For BP (wurtzite), a maximum zone-centre phonon frequency without LO shift of 845.48 cm⁻¹ is wanted, with a tolerance of 2.00 cm⁻¹. The strain along [0001] under uniaxial stress is changed from run to run, and the maximum zone-centre phonon frequency without LO shift is calculated each time with r2SCAN in the unnamed code. For this question, the settings at which runs can be carried out are -3.6, -2.4, -1.2 and 0 %, and no others.

To begin with, a calculation is made at 0 %. It gives 815.11 cm⁻¹. The first run was made at an end of the range, and the value obtained was too low. Only the settings on one side therefore remain, so -1.2 % is tried next. It gives 825.33 cm⁻¹. The next setting is found with a straight line through the last two runs, which meets the target at about -3.6 %. At -3.6 %, the nearest setting available, a value of 862.50 cm⁻¹ is obtained. If a straight line is drawn through the last two results, the target is reached at about -2.5 %. The run is made at the nearest available setting, -2.4 %, and gives 844.09 cm⁻¹. The result is close enough to the target, 845.48 cm⁻¹, and no further runs are needed. In total, four runs were made.

A complete list of the runs, in the order in which they were made, is given below.

| strain (%) | max. phonon at Γ, no LO shift (cm⁻¹) |
|---|---|
| 0 | 815.11 |
| -1.2 | 825.33 |
| -3.6 | 862.50 |
| -2.4 | 844.09 |